Screening crystals that contain beryllium by band gap

There are 13 crystals that contain beryllium to choose from. We want one whose band gap is 2.74 eV, to within 0.20 eV. The band gap is calculated for each candidate in turn, with GPAW 26.7.0 at the PBEsol+D3(BJ) level.

The mean nearest-neighbour distance of every candidate is already known from earlier calculations. Here they are.

| candidate | structure | mean nearest-neighbour distance (Å) |
|---|---|---|
| BeO | P4_2/mnm | 1.6195 |
| BeS | zinc blende | 2.0826 |
| RbNaBeF4 | P6_3 | 1.8273 |
| BeHgS2 | R3m | 2.1777 |
| Zn3BeSe4 | P3m1 | 2.3362 |
| BeO | rock salt | 1.8078 |
| Zn3BeS4 | P3m1 | 2.2177 |
| Zn3BeTe4 | P3m1 | 2.5206 |
| Zn2BeSeS2 | P3m1 | 2.2394 |
| CsRbNa2Be2F8 | P3 | 1.8433 |
| BeCl2 | CdI2 type | 2.2314 |
| BeCdSeS | P3m1 | 2.2606 |
| BeCd3TeSe3 | P3m1 | 2.4775 |

We pick candidates using earlier results for crystals that contain beryllium. In that group, a larger mean nearest-neighbour distance mostly means a smaller band gap.

The first candidate is BeHgS2. Its band gap comes out as 0.85 eV. The value falls short. BeS has a smaller mean nearest-neighbour distance, namely 2.0826 Å. We calculate it and get 2.86 eV. This crystal meets the target of 2.74 eV within the tolerance. We stop here, after two runs.